## AlAg (WC type): finding the thickness of a film with (11-20) faces that gives a chosen mean nearest-neighbour distance

I looked for the thickness of a film with (11-20) faces at which AlAg (WC type) has a mean nearest-neighbour distance of 2.672 Å, allowing 0.003 Å either way, and used PBE in VASP for every run. Runs can be done at 4.4, 5.9, 7.4 and 8.9 Å and at no other setting.

The search began at 8.9 Å, with a result of 2.719 Å. The first run, made at the limit of the available settings, produced a value that was too high. All remaining candidates therefore lay on one side of it, and of these I took 7.4 Å, which gave 2.715 Å.

The last step went the right way but not far enough, so I went on to 4.4 Å. It gave 2.661 Å. The runs at 4.4 Å and 7.4 Å bracket the target. I tried 5.9 Å, in between, and got 2.674 Å. Since this lies within the tolerance, no further runs were needed. The search took four runs in total.

Here is the complete list of runs, in the sequence in which I made them:

```
thickness (Å)	mean nearest-neighbour distance (Å)
8.9	2.719
7.4	2.715
4.4	2.661
5.9	2.674
```